The question for LiF (rock salt) is at which pressure its density reaches 2.64 g/cm³, within 0.02 g/cm³. We answer it with PBEsol calculations in the unnamed code. The choice is restricted to the settings we can actually run, which are -2, -1, 0, 0.7, 1.5, 3, 7.5 and 10 GPa.

First up is 0 GPa, giving 2.68 g/cm³. So far the result is too high. We know that pressure raises the density, so that points to -2 GPa as the next setting. It gives 2.60 g/cm³. From the last two runs, a linear estimate lands at about -1.00 GPa. The closest setting we can use is -1 GPa. Result: 2.64 g/cm³. Good enough: it is inside the tolerance band around 2.64 g/cm³, so no further runs are needed.

For reference, here are all the runs described above, in the order they were made:

| pressure (GPa) | density (g/cm³) |
|---|---|
| 0 | 2.68 |
| -2 | 2.60 |
| -1 | 2.64 |